Matching a wanted change in volume per atom within point defects in crystals that contain germanium

Using GPAW 26.7.0 with r2SCAN+D3(BJ), we calculate the change in volume per atom of 9 point defects in crystals that contain germanium one by one until one comes to 10.14 %, within 0.30 %. Earlier calculations already provide the distance to the site's neighbours for every candidate, listed here.

```
candidate   crystal structure                                          defect  mean distance to neighbours (Å)
Si2Ge3SnN8               Imm2                      Bi-doped, cell of 28 atoms                           2.2285
GeSnS4                   P3m1                                        6.25% Cl                           2.6514
Si4GeC3                 P-43m                                          25% Ga                           2.1505
Ge                    diamond                                        6.25% Li                           2.7410
GeSeS                    P3m1                      Sb-doped, cell of 27 atoms                           2.5956
GeSnSe3S                 P3m1                       P-doped, cell of 24 atoms                           2.4332
GeO2                 P4_2/mnm  25% F, −1.6% biaxial strain in the (001) plane                           2.0450
SiGeSn2                  P3m1                                          25% In                           2.7537
Si4GeC5                 I-4m2                      Al-doped, cell of 50 atoms                           1.9758
```

Candidates are chosen using a trend seen in earlier results for point defects in crystals that contain germanium. Those with a larger distance to the site's neighbours mostly show a smaller change in volume per atom.

The first candidate is SiGeSn2 with 25% In, and its change in volume per atom comes out as -1.55 %.

The result falls short of the target. We move to a smaller distance to the site's neighbours and take GeO2 with 25% F (2.0450 Å), which yields 10.09 %.

This is within the tolerance, so this crystal is the one sought.